I look for the strain along [100] under uniaxial stress that gives HfSnO4 (Cmmm) a band gap of 4.18 eV, within 0.02 eV. Method: HSE06@PBE, run in GPAW 26.7.0. I relaxed all crystal structures with PBEsol before these calculations. I can only run the calculation at -2.4, -1.2, 0, +1.2 and +2.4 %.

At +2.4 % the result is 4.01 eV. I started at one end of the available settings and the value was too low. Every remaining setting lies on one side. With +1.2 % the value is 4.09 eV.

From a straight line through the last two runs: about -0.1 %. Next run at 0 %, the closest I can use. Result: 4.18 eV. This result is within the tolerance, so no further runs are needed.